From 11 crystals that contain nitrogen, a crystal with a minimum direct gap of 2.19 eV, within 0.09 eV, is to be found. Candidates are calculated singly with PBE in Quantum ESPRESSO.

For each candidate, the mean nearest-neighbour distance from previous calculations is shown in the table below.

\begin{tabular}{lrr}
\hline
candidate & structure & mean nearest-neighbour distance (Å) \\
\hline
Y3Sc3InN7 & R3m & 2.3400 \\
Cs2Zn3TeN2 & P6/mmm & 2.5016 \\
YAl2InN4 & P-42m & 2.0136 \\
AgNO3 & R3m & 1.5489 \\
YAl2Ga2N5 & Cm & 2.0375 \\
AlN & rock salt & 2.0380 \\
Zr2SiN4 & I-42d & 1.8485 \\
SiGe5N8 & Pm & 1.8209 \\
ScAlIn4N6 & Cm & 2.0664 \\
ZrZn4Si2GeN8 & P1 & 1.8666 \\
Ga2PN & P-4m2 & 2.1271 \\
\hline
\end{tabular}

The choice is guided by a trend seen in earlier results for crystals that contain nitrogen: as the mean nearest-neighbour distance rises, the minimum direct gap mostly falls.

The first candidate is Cs2Zn3TeN2, with a minimum direct gap of 0.42 eV. This is too low, so a crystal with a smaller mean nearest-neighbour distance is taken next: ScAlIn4N6, with 2.0664 Å. It gives 0.83 eV. Since the value is too low, SiGe5N8 is calculated next for its smaller mean nearest-neighbour distance of 1.8209 Å. The result is 2.27 eV. This matches 2.19 eV within the tolerance, so the search is concluded with this crystal.